Which of the crystals of space group P3 has the wanted formation energy

Here the question is which of 9 crystals of space group P3 gives a formation energy of -0.852 eV/atom. A deviation of 0.020 eV/atom is allowed. The formation energy is calculated candidate by candidate, using PBE+D3(BJ) in VASP 6.6.1.

Each candidate comes with a known mean atomic mass. The values are listed here.

\begin{tabular}{lr}
\hline
candidate & mean atomic mass (u) \\
\hline
Al4Te2SeS & 59.27 \\
Hf3Sn3Te4Se2S6 & 97.35 \\
BiSbI3Cl3 & 102.22 \\
Ga2In2TeSeS2 & 79.97 \\
InSbI3Cl3 & 90.45 \\
TiPbI3Cl3 & 92.76 \\
Al4TeSe2S & 53.19 \\
GaSbI3Cl3 & 84.82 \\
SbAsI3Cl3 & 85.47 \\
\hline
\end{tabular}

Earlier results for crystals of space group P3 show a trend. Those with a higher mean atomic mass mostly have a lower formation energy. This guides the choice.

1. The first candidate is Al4TeSe2S. Its formation energy comes out at -0.615 eV/atom.
2. Too high. The next candidate needs a higher mean atomic mass. That is Al4Te2SeS, at 59.27 u. Its result is -0.481 eV/atom.
3. Al4Te2SeS shows the limits of the guide. Its result is further from the target. The mean atomic mass does not explain everything. The search goes on. To bring the result down, GaSbI3Cl3 was tried, having a higher mean atomic mass of 84.82 u. It gives -0.855 eV/atom.

That is close enough to -0.852 eV/atom. So this crystal is the answer. It took three runs.